Which of 11 films that contain chlorine had an electron affinity of 4.851 eV, to within 0.100 eV, was determined by calculating one candidate at a time with PBEsol in Quantum ESPRESSO 7.5.

The band gap of each candidate was known from earlier calculations and is listed in the table below.

| candidate | crystal structure | film | band gap (eV) |
|---|---|---|---|
| Sb2PClO(100) | P4/nmm | 7.8 Å | 0.518 |
| Na5Br2Cl3(001) | C2/m | 12.8 Å | 4.474 |
| Bi4PClO4(010) | C2/m | 7.7 Å | 1.003 |
| CuAgCl2(001) | – | 11 Å, Cu at the surface | 0.405 |
| CaCl2(111) | fluorite | 11.5 Å | 5.018 |
| Cs2AgAuCl4(001) | – | 11 Å, Au at the surface | 1.549 |
| KClO3(11-20) | R3m | 8.6 Å | 5.291 |
| Na2HCl(11-20) | R-3m | 7.4 Å | 3.324 |
| BaHCl(100) | P4/nmm | 6.5 Å | 3.140 |
| Mg3ClF5(110) | – | 10 Å, Cl at the surface | 2.756 |
| CuCl(110) | zinc blende | 5.6 Å | 1.440 |

Since earlier results for films that contain chlorine had mostly paired a larger band gap with a smaller electron affinity, this relation was used to pick the next candidate.

Sb2PClO(100) was calculated first and gave 4.263 eV.

The value lay below the target. CuAgCl2(001), with a smaller band gap of 0.405 eV, was calculated next and gave 4.818 eV.

This crystal met the tolerance, and the search stopped after two runs.